This section looks for the biaxial strain in the (001) plane at which the volume per atom of Al4GaInAs6 (C222) comes to 24.277 Å³ (to within 0.040 Å³). The calculations use r2SCAN in VASP. Only the settings -1.2, 0, +1.2 and +2.4 % are available for calculation.

The search starts at 0 %. The result there is 23.685 Å³. As things stand the result is too low. We know that stretching a crystal usually gives it more volume, and this points towards +2.4 %. That setting gives 24.252 Å³. This is within the tolerance of the target, and the search is complete.